Among 10 crystals of space group R-3m, I look for one with a Young's modulus of 382.8 GPa, within 10.0 GPa, calculating one candidate at a time with SevenNet-l3i5 in SevenNet.

The volume per atom of each candidate is known from earlier calculations and appears in the table below.

```
candidate  volume per atom (Å³)
ScAgO2                   14.217
YAgO2                    17.083
LaY2H6F3                 14.954
BaHgS2                   39.932
LaAgO2                   19.812
Ta5Al2C3                 13.858
RbBiF4                   18.888
Y2Sc3N5                  12.849
Nb2VB6                    8.963
Nb3N2                    12.695
```

Among crystals of space group R-3m, a larger volume per atom mostly goes with a lower Young's modulus, according to earlier results. That guides which candidate I try.

My first calculation is for Nb3N2 and gives 179.2 GPa. The result falls short, so a crystal with a smaller volume per atom comes next. For Nb2VB6 (8.963 Å³) I get 387.2 GPa. This meets the target 382.8 GPa within the tolerance, and the search ends with this crystal.